For CsH (CsCl type), the band gap should come to 3.53 eV, within 0.01 eV, and the task is to find the biaxial strain in the (111) plane that does this. Calculations are made with HSE06 in VASP. Structural relaxation was done beforehand with PBEsol. The setup allows runs at 0, +1, +2 and +3 %, with no settings in between or beyond these.

At 0 % the result is 3.62 eV. The value from the first run, taken at an end of the range, was too high. The settings left to try all lie on the same side of it. Of these, +1 % is next, with a result of 3.59 eV. A straight line through the last two runs reaches the target at about +3.0 %. The nearest available setting is +3 %, which gives 3.53 eV. The target of 3.53 eV is now met within the tolerance, so the search ends after three runs.

The runs described so far are listed below in the order in which they were done.

| strain (%) | band gap (eV) |
|---|---|
| 0 | 3.62 |
| 1 | 3.59 |
| 3 | 3.53 |